The task is to find which of 12 oxygen-doped crystals has a change in volume per atom of 1.7 %, within 0.1 %. The change in volume per atom is calculated for one candidate at a time with GFN1-xTB in tblite. Values of distance to the site's neighbours for each candidate, from earlier calculations, are listed below.

```
candidate  crystal structure                                                            defect  mean distance to neighbours (Å)
Ti4CN3                P4/mmm                                         O-doped, cell of 32 atoms                           2.1670
SiGe             zinc blende                                         O-doped, cell of 32 atoms                           2.4817
Ti8N5                  P-4m2                                         O-doped, cell of 26 atoms                           2.1172
C                   I4_1/amd  O-doped, −1% biaxial strain in the (001) plane, cell of 32 atoms                           1.7545
Ti4C3N                 Pm-3m                                         O-doped, cell of 32 atoms                           2.1792
B3P2N                 Cmc2_1                                         O-doped, cell of 48 atoms                           1.7869
TiC                rock salt                                         O-doped, cell of 32 atoms                           2.1779
Ti5C2N3                 C2/m                                         O-doped, cell of 30 atoms                           2.1694
ZrTi4N5                 I4/m                                         O-doped, cell of 30 atoms                           2.1628
ScGa5N6                   R3                                         O-doped, cell of 24 atoms                           2.1204
Ti8CN3                 P-4m2                                         O-doped, cell of 24 atoms                           2.1418
Ti8C5                   R-3m                                         O-doped, cell of 52 atoms                           2.1466
```

The selection uses a trend from earlier results for oxygen-doped crystals: where the distance to the site's neighbours is larger, the change in volume per atom is mostly smaller.

The search starts with O-doped TiC, which gives 0.0 %.

Too low. Moving to a smaller distance to the site's neighbours, the next run is O-doped Ti8N5 (distance to the site's neighbours 2.1172 Å), with a result of 0.3 %.

Fitting a straight line to the last two points, the target corresponds to a distance to the site's neighbours near 1.8339 Å. O-doped B3P2N, at 1.7869 Å, is the nearest candidate left and yields 1.3 %.

The result falls short of the target. The next candidate has a smaller distance to the site's neighbours: O-doped C (1.7545 Å), which gives 1.7 %.

With this result the target of 1.7 % is met. This is the crystal sought.